We seek the pressure at which LiI (rock salt) has a minimum direct gap of 6.33 eV, within 0.02 eV. The calculations use PBE0@PBE in GPAW 26.7.0. All structures had been relaxed with r2SCAN before this step. The available settings are 0, 0.5, 1 and 2 GPa. No others can be used.

First run: at 0 GPa, the value is 5.97 eV. An extreme setting was tried first. The value there is too low. Only one direction is left open. Setting 0.5 GPa is run next. It yields 6.07 eV. A linear estimate puts the target at about 1.80 GPa. The closest setting we can use is 2 GPa. This yields 6.33 eV. The target of 6.33 eV is met within the tolerance. The search stops here.